Among 10 films with (11-20) faces, the search is for one with an electron affinity of 4.2 eV within 0.1 eV, using HSE06@PBE calculations in GPAW 26.7.0, one candidate at a time. All calculations start from structures previously relaxed with r2SCAN.

Each candidate's band gap, known from earlier calculations, appears in the following table.

| candidate | crystal structure | film | band gap (eV) |
|---|---|---|---|
| MgCdSeS(11-20) | P3m1 | 4.2 Å | 3.7 |
| Zn2BeS3(11-20) | P3m1 | 3.7 Å | 4.6 |
| ZnS(11-20) | wurtzite | 3.8 Å | 4.3 |
| CdHgS2(11-20) | R3m | 6.2 Å | 2.1 |
| AlInO3(11-20) | R3m | 9.7 Å | 2.9 |
| MgHgTeSe(11-20) | R3m | 8.9 Å | 2.2 |
| CsClO3(11-20) | R3m | 12.7 Å | 6.6 |
| AlGaAsP(11-20) | P3m1 | 7.9 Å | 2.3 |
| InAlN2(11-20) | P3m1 | 8.3 Å | 1.8 |
| Al2O3(11-20) | R3m | 9.1 Å | 5.2 |

The choice draws on earlier results for films with (11-20) faces: those with a larger band gap mostly show a smaller electron affinity.

First in line is MgCdSeS(11-20), whose electron affinity is 3.3 eV. Since the result is below the target, the next candidate has a smaller band gap. The choice is AlGaAsP(11-20) (2.3 eV), which gives 3.5 eV. With the result too low, InAlN2(11-20) is chosen for its smaller band gap of 1.8 eV. It yields 4.2 eV. That value lies close enough to 4.2 eV, and this crystal ends the search after three runs.